In this exercise, the maximum atomic spin moment of 17 crystals that contain arsenic is calculated one at a time with PBE in VASP 6.6.1 until one comes within 0.10 μB of 3.58 μB. Before these calculations, the structures had been relaxed with another method, PBEsol. The table below lists the density of states near the Fermi level of every candidate, taken from earlier calculations.

```
candidate            DOS within 0.2 eV of the Fermi level (states/eV per atom)
SrCo2As2 (I4/mmm)                                                        0.685
KMnIrAs2 (I-4m2)                                                         0.350
Ni8AsC (P4/mmm)                                                          1.352
Ba2Mn3As2O2 (I-4m2)                                                      0.374
RbFe2As2 (I4/mmm)                                                        0.789
CrFeAsP (P3m1)                                                           0.594
LaCo2As2 (I4/mmm)                                                        0.541
CsFe2As2 (I4/mmm)                                                        0.787
LuCrAsS (P4/nmm)                                                         0.263
CsSrFe4As4 (C2/m)                                                        0.760
MnCrAsP (P3m1)                                                           0.780
MnRuAs (P-62m)                                                           0.492
KFe2As2 (I4/mmm)                                                         0.806
VMnAs (P4/nmm)                                                           1.078
FeAs (NiAs type)                                                         0.855
VMnSbAs (P3m1)                                                           0.713
YCrAsS (P4/nmm)                                                          0.250
```

For crystals that contain arsenic, the density of states near the Fermi level and the maximum atomic spin moment mostly move in opposite directions in earlier results, with a higher density of states near the Fermi level going with a smaller maximum atomic spin moment. The choice below follows this.

The first candidate is Ba2Mn3As2O2, with a maximum atomic spin moment of 3.88 μB. The result is too high, so the search moves to a higher density of states near the Fermi level. For MnRuAs, with 0.492 states/eV per atom, the value is 3.53 μB. This crystal matches the target of 3.58 μB within the tolerance, so it is the one we were looking for.